A target band gap among crystals that contain selenium

Using LDA in ABINIT, we calculate the band gap of 8 crystals that contain selenium one at a time until one reaches 0.657 eV, within 0.050 eV. The geometries were taken from an earlier relaxation with PBEsol, a method different from the one used here. The mean atomic mass is already known for every candidate and is listed below:

| candidate | mean atomic mass (u) |
|---|---|
| Pb2SeS (P3m1) | 131.4 |
| Mg2SeS (P3m1) | 39.9 |
| GeSe (R3m) | 75.8 |
| Cd4Se3S (P-4m2) | 89.8 |
| GeSe (rock salt) | 75.8 |
| MgZnSeS (P3m1) | 50.2 |
| YAlSe3 (R-3c) | 70.6 |
| Zn3Se2S (P3m1) | 64.4 |

To decide which candidate to try, we rely on earlier results for crystals that contain selenium, in which those with a higher mean atomic mass mostly have a smaller band gap. Beginning with Cd4Se3S, we find a band gap of 0.417 eV. As this falls short, the next choice is GeSe (R3m), whose mean atomic mass of 75.8 u is lower, and its result is 0.268 eV. The result for GeSe (R3m) does not follow the expected trend and lies further from the target. So the mean atomic mass is not all that counts, and the search goes on. Since the result is below the target, we turn to a crystal with a lower mean atomic mass, namely Zn3Se2S (64.4 u). It gives 1.215 eV. The linear estimate from the last two results is a mean atomic mass of roughly 71.1 u. Among those left, YAlSe3, at 70.6 u, is nearest, and its calculation gives 0.655 eV. This crystal satisfies the target of 0.657 eV, which ends the search.